The question was which of 13 crystals of three elements would give a formation energy of −1.606 eV/atom, with a tolerance of 0.100 eV/atom. Candidates were calculated one after the other with MACE-MPA-0 in MACE 0.3.16.

The volume per atom of each candidate was already known from earlier calculations and is listed below.

| candidate | volume per atom (Å³) |
|---|---|
| MgNi2Ge (Heusler) | 13.03 |
| Si3Sn9O16 (C222) | 14.91 |
| ZnPt6Sn (P4/mmm) | 15.92 |
| CaGa2C2 (P2/m) | 15.21 |
| Ca2RhO4 (Cmce) | 12.78 |
| TiGe3O8 (Imm2) | 11.40 |
| LiTaO3 (Pnma) | 10.91 |
| Si3GeC2 (Imm2) | 13.29 |
| Sc5Al2N7 (I-4m2) | 13.36 |
| Zr3SnO8 (I-42m) | 11.83 |
| Cd2AsI (P-6m2) | 28.54 |
| SnPTe3 (P2_1/c) | 32.73 |
| LiTbBi (half-Heusler) | 24.50 |

Earlier results for crystals of three elements showed that those with a larger volume per atom mostly had a higher formation energy, and this guided the choice of candidates.

1. The search began with ZnPt6Sn. Its formation energy was calculated as −0.369 eV/atom.
2. With the result too high, we chose LiTaO3, whose volume per atom of 10.91 Å³ was smaller. Its calculation gave −2.765 eV/atom.
3. Drawing a straight line through the last two results gave a volume per atom of about 13.33 Å³ for the target. We chose Sc5Al2N7, whose volume per atom of 13.36 Å³ was nearest among those left, and obtained −1.537 eV/atom.

This crystal met the requirement, and no further candidates were checked.